The goal is a minimum direct gap of 1.33 eV, with a tolerance of 0.10 eV, among 12 crystals that contain tin. We work through them one by one with PW91 calculations in FLEUR MaX-R8.1. One thing to keep in mind: the structures were relaxed beforehand with a different method, PBEsol.

The table gives the mean atomic mass for each candidate, which we have already.

| candidate | mean atomic mass (u) |
|---|---|
| SnC (P6_3mc) | 65 |
| ZnSnP2 (I-42d) | 62 |
| SiGeSn2O8 (Pmmm) | 39 |
| ZnSnO3 (R-3) | 46 |
| Mg2GeSnO6 (R3) | 34 |
| ZrTiPd2Sn2 (P-4m2) | 98 |
| HfSnO4 (Cmmm) | 60 |
| Si4GeSn (Imm2) | 51 |
| Sr2ZrSnO6 (Fm-3m) | 48 |
| Ti2SnPbO6 (P4/mmm) | 52 |
| SrTi2SnO6 (P4/mmm) | 40 |
| Sr2ZrSnO6 (P4/mmm) | 48 |

For crystals that contain tin, the mean atomic mass and the minimum direct gap have mostly moved in opposite directions in earlier results: a higher mean atomic mass, a smaller minimum direct gap. That tells us where to look next. Let's begin with ZnSnP2. Its minimum direct gap is 0.84 eV. The value is below the target, so we move to Ti2SnPbO6, with its lower mean atomic mass of 52 u. It gives 1.27 eV. That meets the target of 1.33 eV within the tolerance, so this crystal is the answer. The search took two runs.